**Candidates for a given mean nearest-neighbour distance among crystals of space group P4/mcc**

The question addressed is which of 12 crystals of space group P4/mcc has a mean nearest-neighbour distance of 2.2935 Å, within 0.0300 Å. The mean nearest-neighbour distance is calculated one candidate at a time with PBE in CP2K 2026.2. Each candidate is listed below with its mean atomic mass, which was known beforehand.

| candidate | mean atomic mass (u) |
|---|---|
| NbTe4 | 120.7 |
| SbTe4 | 126.4 |
| Nb4CoP | 76.9 |
| Sr2MgWO6 | 47.9 |
| Sr2TiRuO6 | 42.0 |
| Sr2TiIrO6 | 51.1 |
| Mn4CoP | 51.6 |
| TaTe4 | 138.3 |
| CoW4P | 137.5 |
| TaS4 | 61.8 |
| Sr2ZrTiO6 | 41.0 |
| TaSe4 | 99.4 |

The selection is guided by a trend seen in earlier results for crystals of space group P4/mcc: where the mean atomic mass is higher, the mean nearest-neighbour distance is mostly larger as well. A first calculation was made for Nb4CoP, giving 2.5722 Å. That is too high, so the next candidate should have a lower mean atomic mass: Sr2TiRuO6, with a mean atomic mass of 42.0 u. It gives 2.1194 Å. A straight line through the last two results puts the target at a mean atomic mass of about 55.4 u. Of the remaining candidates, Mn4CoP comes nearest (51.6 u), and it gave 2.2187 Å. The linear estimate based on the last two results is a mean atomic mass of about 58.8 u. Since TaS4, with 61.8 u, comes nearest among the remaining candidates, it was chosen, and 2.3069 Å was found. This crystal is therefore taken to be the one sought, and the search is concluded after four runs.